The aim here is to find the thickness of a film with (11-20) faces at which the band gap of CdTe (wurtzite) reaches 1.46 eV, within 0.02 eV. The calculations use PBEsol in Quantum ESPRESSO. Calculations were possible only at 6.9, 9.2, 11.5 and 13.8 Å.

We start at 6.9 Å, which gives 1.83 eV. Our first run used the outermost setting there is, and the value it gave is too high. That leaves just one side to explore, so we move on to 9.2 Å, which yields 1.64 eV. The last step went the right way but not far enough, so we go further, to 11.5 Å. It gives 1.47 eV. With this result inside the tolerance, we can stop the search.